### Finding a crystal with a chosen band gap among crystals that contain zinc

The question is which of 11 crystals that contain zinc has a band gap of 0.530 eV, within 0.050 eV. I calculate the band gap for one candidate at a time with LDA+SOC in GPAW. Before these calculations, I had relaxed the crystal structures with PBEsol. I use the known mean atomic mass of each candidate, given in this table:

```
candidate            mean atomic mass (u)
ZnSn3S4 (Pm-3m)                     68.72
Zn3TeSe2 (I-4m2)                    80.28
ZnS (P6_3mc)                        48.72
ZnCdTeSe (P3m1)                     96.09
MgZnCd2Se4 (Pm)                     78.80
ZnSiAs2 (I-42d)                     60.83
ZnSiP2 (I-42d)                      38.85
CaZnTeSe (P3m1)                     78.01
Zn2PdPt (Pmmm)                     108.06
ZnCdSe2 (Pmc2_1)                    83.93
HfZn2 (cubic Laves)                103.08
```

In earlier results for crystals that contain zinc, the ones with a higher mean atomic mass have mostly shown a smaller band gap. This guides which candidate I try next.

For the first candidate, HfZn2, the result is 0.000 eV. The value is below the target. I move to ZnCdSe2, whose mean atomic mass is lower (83.93 u), and obtain 0.519 eV. This is the crystal sought. The search is complete.